**Looking through crystals with the cubic Laves structure for the required shear modulus**

The question is which of 10 crystals with the cubic Laves structure has a shear modulus of 61 GPa, within 2 GPa. I answer it by calculating the candidates one after another with PBE in CP2K. The table below gives the mean nearest-neighbour distance of each candidate, as known from earlier calculations.

| candidate | mean nearest-neighbour distance (Å) |
|---|---|
| BaAl2 | 3.1974 |
| V2W | 2.6125 |
| Au2Pb | 3.0354 |
| YAl2 | 2.9424 |
| HfAl2 | 2.7889 |
| LuAl2 | 2.8925 |
| ScAl2 | 2.8305 |
| CaPd2 | 2.9055 |
| TaV2 | 2.6649 |
| CaPt2 | 2.8830 |

For crystals with the cubic Laves structure, the shear modulus is mostly lower where the mean nearest-neighbour distance is larger, according to earlier results. This guided my choice.

First I calculated V2W, and the shear modulus is 97 GPa. The value is above the target. I therefore chose ScAl2, with its larger mean nearest-neighbour distance of 2.8305 Å, and got 71 GPa. Drawing a straight line through the two latest results suggests a mean nearest-neighbour distance of roughly 2.9143 Å. The closest remaining crystal is CaPd2, at 2.9055 Å, which yields 37 GPa. A straight line through the last two results puts the target at a mean nearest-neighbour distance of about 2.8526 Å. Of the remaining candidates, CaPt2 comes nearest (2.8830 Å), and it gives 61 GPa. This crystal meets the target of 61 GPa, and I stopped the search here.